The task is to find the share of S replaced by Te at which Co3Ni3Sn4S4 (Cm) has a lattice parameter a of 11.233 Å. A deviation of 0.100 Å is allowed. Each run uses LDA in CP2K 2026.2. Only a fixed set of settings is available. These are 0, 25, 50 and 75 %.

At 0 %, the first run gives 9.137 Å. The first run used the setting at one end of the range, and its result was too low. Only settings on one side of it are left. The next run uses 25 %. It gives 9.447 Å. We moved toward the target but did not reach it. We continue to 75 %. This gives 11.180 Å. The result agrees with 11.233 Å within the tolerance. The search ends after three runs.

Here are all of these runs in one table. The first row is the earliest run.

| share replaced (%) | a (Å) |
|---|---|
| 0 | 9.137 |
| 25 | 9.447 |
| 75 | 11.180 |